Target: a band gap of 0.54 eV ± 0.02 eV for Ga2In2TeSe3 (P3m1). Setting varied: biaxial strain in the (0001) plane. Method: PBE+D3(BJ), run in GPAW. Only the settings -2.4, -1.6, -0.8 and 0 % are available for runs.

Starting at −2.4 %, the result is 0.70 eV.
With the first run at the edge of the range already too high, the remaining candidates all lie on one side. The next is −0.8 %, with 0.38 eV.
A linear estimate from the last two runs gives about −1.60 %. The next run uses the nearest setting, −1.6 %, and gives 0.53 eV.
That is within the tolerance. The search stops here, after three runs.